Which of 8 crystals of space group P6_3/mmc had a maximum zone-centre phonon frequency without LO shift of 207 cm⁻¹, within 5 cm⁻¹? To find out, we calculated the maximum zone-centre phonon frequency without LO shift of one candidate at a time, using PBE+D3(BJ) in GPAW. Earlier calculations had given us the mean nearest-neighbour distance for each candidate. The table below lists them.

| candidate | mean nearest-neighbour distance (Å) |
|---|---|
| GaTe | 2.563 |
| MoSe2 | 2.526 |
| InSe | 2.655 |
| NbSe2 | 2.590 |
| Al | 2.812 |
| InTe | 2.814 |
| WSe2 | 2.534 |
| InS | 2.528 |

We used a trend seen in earlier results for crystals of space group P6_3/mmc: those with a larger mean nearest-neighbour distance mostly had a lower maximum zone-centre phonon frequency without LO shift. This guided which candidate we picked. The search started with InS. The calculation gave 291 cm⁻¹. The result was above the target. We therefore picked InSe, with a larger mean nearest-neighbour distance of 2.655 Å, and got 225 cm⁻¹. Too high. We moved to a crystal with a larger mean nearest-neighbour distance and chose Al, at 2.812 Å. Its result was 339 cm⁻¹. The calculation for Al moved away from the target. This went against the rule of thumb, so the mean nearest-neighbour distance did not tell the whole story. The search continued. Since the value was too high, the next candidate needed a larger mean nearest-neighbour distance. We took InTe (2.814 Å), which gave 204 cm⁻¹. This crystal met the target of 207 cm⁻¹ within the tolerance, so we stopped.